The aim is to find the thickness of a film with (001) faces at which CoNi2Si6 (Immm) has a density of states near the Fermi level of 0.548 states/eV per atom to within 0.020 states/eV per atom. Each run is a PBEsol calculation in GPAW. Runs are restricted to 5.7, 11.3, 17 and 22.6 Å, with no intermediate settings possible.

We start at 22.6 Å and obtain 0.159 states/eV per atom. At the end of the range, the first run fell short of the target. That leaves the settings on one side only. With 17 Å, the result is 0.163 states/eV per atom. The direction is right, so the search continues further, to 11.3 Å, and obtains 0.211 states/eV per atom. The last step helped but fell short. The run at 5.7 Å, further along, gives 0.545 states/eV per atom. This meets the target within the tolerance, which ends the search.